### Tuning the volume per atom of GaIn5N6 (P3m1) by strain along [0001] under uniaxial stress

The question is which strain along [0001] under uniaxial stress gives GaIn5N6 (P3m1) a volume per atom of 14.57 Å³, allowing a deviation of 0.01 Å³. I answer it with CP2K 2026.2, at the LDA level. Calculations can be done at -1, -0.5, 0, +0.5 and +1 % and at no other settings.

Beginning with 0 %, I get 14.60 Å³. Because stretching a crystal usually gives it more volume, a value that is too high tells me which side to search. I choose -1 % and obtain 14.54 Å³. On a straight line through the last two runs the target lies at about -0.50 %, so I go to -0.5 %, the nearest setting on offer. It gives 14.57 Å³. With this value inside the tolerance, the search is complete after three runs.